**Selecting among crystals of space group P3m1 by maximum zone-centre phonon frequency without LO shift**

Calculations with SevenNet-l3i5 in SevenNet 0.13.0 are used to find, among 12 crystals of space group P3m1, one whose maximum zone-centre phonon frequency without LO shift is 134.97 cm⁻¹ within 20.00 cm⁻¹. Candidates are taken one at a time.

Known values of mean atomic mass for the candidates are as follows.

```json
[
  {"candidate": "LaSc2AlO6", "mean atomic mass (u)": 35.2},
  {"candidate": "AgAuSn2", "mean atomic mass (u)": 135.6},
  {"candidate": "AlGa3Sb3N", "mean atomic mass (u)": 76.9},
  {"candidate": "Cu7Ag2Sn2Sb", "mean atomic mass (u)": 85.0},
  {"candidate": "HfNbCrN3", "mean atomic mass (u)": 60.9},
  {"candidate": "LiBSe2", "mean atomic mass (u)": 43.9},
  {"candidate": "Si2SnPbC2", "mean atomic mass (u)": 67.7},
  {"candidate": "Ti2Co2NiSi4", "mean atomic mass (u)": 42.7},
  {"candidate": "Si3Sn5", "mean atomic mass (u)": 84.7},
  {"candidate": "Ti3Nb3Si2C4", "mean atomic mass (u)": 43.9},
  {"candidate": "Al6CoRu3", "mean atomic mass (u)": 52.4},
  {"candidate": "La5YO9", "mean atomic mass (u)": 61.8}
]
```

In earlier results for crystals of space group P3m1, a lower maximum zone-centre phonon frequency without LO shift was mostly found where the mean atomic mass was higher. This relation, limited to crystals of space group P3m1, is used to select candidates.

For Al6CoRu3, the first candidate, the maximum zone-centre phonon frequency without LO shift comes out at 372.72 cm⁻¹.

This is too high, so the next candidate has a higher mean atomic mass: Si3Sn5, with 84.7 u. It gives 377.98 cm⁻¹.

The value for Si3Sn5 departs from the target, contrary to expectation from its mean atomic mass. Other factors play a part, and the search proceeds. Since the result exceeds the target, AgAuSn2 is chosen next for its higher mean atomic mass of 135.6 u. Its value is 133.40 cm⁻¹.

The search therefore ends here, after three runs, with this crystal as the answer.